Matching a target mean nearest-neighbour distance within crystals that contain gallium

The task is to find, among 14 crystals that contain gallium, one with a mean nearest-neighbour distance of 2.2638 Å ± 0.0200 Å. The candidates are calculated one after another with PET-OMAD-S in UPET 0.3.1. For all candidates the mean atomic mass is known in advance:

| candidate | structure | mean atomic mass (u) |
|---|---|---|
| Ga2AsP | P2/m | 61 |
| AlGaHgS4 | I-4 | 61 |
| LiGaTe2 | R-3m | 83 |
| Ga2SbAs3 | P3m1 | 81 |
| AlGaIn2P4 | Amm2 | 56 |
| Sc2GaN3 | C2/m | 34 |
| Al2GaInBN5 | R3m | 32 |
| AgGaS2 | Pmn2_1 | 60 |
| CaGa2As2 | R-3m | 66 |
| Al2Ga5Sb3As4 | R3m | 76 |
| Ga5As2P2N | R3m | 57 |
| AlGa2In2P5 | I-4m2 | 55 |
| Ga2InBiSb2 | P3m1 | 118 |
| AlGa2InSb4 | Pm | 96 |

For crystals that contain gallium, earlier results indicate that a higher mean atomic mass mostly goes with a larger mean nearest-neighbour distance. The search uses this relation.

1. The search begins with Al2GaInBN5, and the result is 1.8228 Å.
2. Since the value falls short of the target, we turn to a crystal with a higher mean atomic mass, Al2Ga5Sb3As4 (76 u). Its result is 2.5043 Å.
3. The last two points, taken on a straight line, give about 60 u as the mean atomic mass for the target. The nearest remaining crystal is AgGaS2, at 60 u, and it yields 2.2911 Å.
4. Joining the last two results by a straight line gives a mean atomic mass of about 58 u for the target. Among those left, Ga5As2P2N is closest, at 57 u, and it gives 2.2551 Å.

The search ends here after four runs: this crystal meets the target.